Which of the crystals of space group R-3m has the wanted minimum optical phonon frequency

Task: among 11 crystals of space group R-3m, find one with a minimum optical phonon frequency of 92.58 cm⁻¹, within 5.00 cm⁻¹. Each candidate is calculated in turn with r2SCAN in the unnamed code. Earlier calculations give the volume per atom of each candidate. The table lists them.

<table>
<tr><th>candidate</th><th>volume per atom (Å³)</th></tr>
<tr><td>ScTaC2</td><td>11.69</td></tr>
<tr><td>ThB2C</td><td>12.41</td></tr>
<tr><td>Sc3In2N5</td><td>11.87</td></tr>
<tr><td>Cs2BrF</td><td>36.28</td></tr>
<tr><td>MgO</td><td>9.37</td></tr>
<tr><td>HfNbC2</td><td>11.81</td></tr>
<tr><td>Cs4TiGeCl12</td><td>30.70</td></tr>
<tr><td>TiTaC2</td><td>10.65</td></tr>
<tr><td>Sc4InN5</td><td>11.63</td></tr>
<tr><td>TiVC2</td><td>9.47</td></tr>
<tr><td>NaLuSe2</td><td>24.53</td></tr>
</table>

Among crystals of space group R-3m, earlier results link volume per atom and minimum optical phonon frequency. A larger volume per atom mostly means a lower minimum optical phonon frequency. We pick candidates on that basis.

Cs4TiGeCl12 is calculated first. Its minimum optical phonon frequency is 28.07 cm⁻¹. Below the target. The next candidate, ThB2C, has a smaller volume per atom of 12.41 Å³. It gives 95.96 cm⁻¹. The result meets 92.58 cm⁻¹. This is the crystal we sought, found after two runs.